## Finding the share of Hf replaced by Ti that gives HfNiSn (half-Heusler) a target lattice parameter a

Using PBEsol in VASP, we looked for the share of Hf replaced by Ti at which the lattice parameter a of HfNiSn (half-Heusler) equals 6.0289 Å to within 0.0080 Å. Only the settings 0, 25, 50, 75 and 100 % are available for runs, so the search is limited to these.

The first run, at 75 %, gives 5.9146 Å. Since the value is too low and one point alone gives no direction, we try 100 % next, which yields 5.8685 Å. That moved away from the target, so we turn around and try 25 %, which yields 5.9970 Å. A straight line through the last two runs reaches the target at about 6 %. The nearest available setting is 0 %, and it gives 6.0340 Å. The result is within the tolerance, which completes the search after four runs.